**Search over shear strain between [010] and [001] for a target mean nearest-neighbour distance of NaCrO2 (C2/m)**

Calculations (PBE, VASP 6.6.1) are used to find at which shear strain between [010] and [001] the mean nearest-neighbour distance of NaCrO2 (C2/m) equals 2.102 Å, to within 0.001 Å. Calculations can be carried out at 0, +1.12, +2.25 and +3.38 % and at no other settings.

A first run at 0 % gives 2.112 Å. Since the first run, at the outermost setting, came out too high, the search is confined to the settings on one side of it. The next run, at +2.25 %, gave 2.107 Å. The value moved toward the target without reaching it. At +3.38 %, further along, 2.103 Å is obtained. The value is within the tolerance, and the search was stopped here, after three runs.

A record of all runs, in chronological order, is given below.

| strain (%) | mean nearest-neighbour distance (Å) |
|---|---|
| 0 | 2.112 |
| 2.25 | 2.107 |
| 3.38 | 2.103 |